For WSe2 (P6_3/mmc), we searched for the biaxial strain in the (0001) plane that brings the in-plane stress to -5.118 GPa, allowing a deviation of 0.500 GPa, using r2SCAN+rVV10 as implemented in VASP. Runs are available at -2, -1, +1 and +2 % and at no other settings.

A first run at +2 % returns 4.440 GPa. The value so far is too high. Since more stretching needs more tensile stress, the next run moved to +1 %, which gave 2.259 GPa.

A straight line through the last two runs reaches the target at about -2.4 %. The nearest available setting is -2 %, which gives -5.288 GPa. That result lies within the tolerance, and no further runs were needed. The search took three runs in total.